Among 10 crystals that contain antimony, we look for one with a minimum direct gap of 4.143 eV, to within 0.050 eV. Each candidate is calculated in turn, with HSE06 in VASP. The structures used here had already been relaxed with r2SCAN. Each candidate's mean atomic mass is known in advance, and the table lists it.

```
candidate   structure  mean atomic mass (u)
CuAgSb2Se4     Pmn2_1                 91.35
In2SbAs         P-4m2                106.58
Cs2Mg2SbP        P4mm                 77.86
Ga5SbAs3P          Cm                 72.61
Li3SbO4         P-43n                 25.82
Y4Sb2Te3        P-43m                109.10
In4SbAsP2       I-42m                 89.74
AlSb         P4_2/mnm                 74.37
B5SbAs2P2        Imm2                 38.76
Al5Sb3As2        Imm2                 65.00
```

Among crystals that contain antimony, a higher mean atomic mass mostly goes with a smaller minimum direct gap, according to earlier results. That helps us pick the next candidate.

We begin with AlSb, which gives 1.565 eV. Since the result is below the target, we pick Li3SbO4, with a lower mean atomic mass of 25.82 u. Result: 4.176 eV. That is within the tolerance, so the search is over.